# Search of crystals that contain calcium for a target shear modulus

The search covers 10 crystals that contain calcium. Target: a shear modulus of 32.61 GPa, tolerance 3.00 GPa. Each candidate is calculated separately with MACE-MPA-0 in MACE 0.3.16. Candidate formation energies from earlier calculations are tabulated below.

```
candidate,formation energy (eV/atom)
CaMgTi2P4 (P4/mmm),-0.73
CaHfO3 (cubic perovskite),-3.41
CaMg4Mn (P-6m2),0.20
CaZnO2 (Cm),-2.23
SrCaMg4 (P6_3mc),-0.11
Ca2Mg2CdO5 (Immm),-2.54
Ca2Zn2CdO5 (R3m),-1.97
CaMg5Se6 (Cm),-1.34
Ca4BiAs (I4mm),-0.82
Ca2ScAuO4 (P4/mmm),-2.26
```

For crystals that contain calcium, earlier results show that those with a higher formation energy mostly have a lower shear modulus. The next candidate is chosen on this basis.

Starting with Ca2Zn2CdO5, the calculated shear modulus is 18.89 GPa.

The last value is too low. Moving to a lower formation energy, the next candidate is Ca2Mg2CdO5, with −2.54 eV/atom. It gives 77.84 GPa.

A straight line through the last two results places the target at a formation energy of about −2.10 eV/atom. Of the remaining candidates, CaZnO2 is nearest, at −2.23 eV/atom, and gives 30.73 GPa.

This crystal meets the target of 32.61 GPa within tolerance. The search ends after three runs.